At which share of Rb replaced by W does the Young's modulus of Rb (bcc) come to 0 GPa, within 3 GPa? We answered this with PBEsol calculations in Quantum ESPRESSO. Only 0, 25, 75 and 100 % are available as settings for the runs.

At 75 %, the result is 134 GPa. Since the result is too high, we tried 0 % to see the trend. It gives 2 GPa. The target is reached at 0 %, with 2 GPa. In total we made two runs.